For Tl2CuPb2O6 (I4/mmm), we seek the pressure that brings the mean nearest-neighbour distance to 2.070 Å, allowing a deviation of 0.001 Å. The values come from unnamed-code calculations with r2SCAN. Calculations are available at 0, 2.5, 5 and 7.5 GPa and at no other settings.

Starting at 0 GPa gives a value of 2.091 Å. With the current result too high, the next step follows from the fact that pressure usually brings the atoms closer together. That step is 2.5 GPa, and its value is 2.083 Å. Drawing a straight line through the two latest points, one expects the target at roughly 6.6 GPa. At 7.5 GPa, the nearest setting available, the calculation gives 2.070 Å. This lies within the tolerance of the target, and the search ends after three runs.

For reference, the table below lists every run in the sequence in which it was made.

\begin{tabular}{lr}
\hline
pressure (GPa) & mean nearest-neighbour distance (Å) \\
\hline
0 & 2.091 \\
2.5 & 2.083 \\
7.5 & 2.070 \\
\hline
\end{tabular}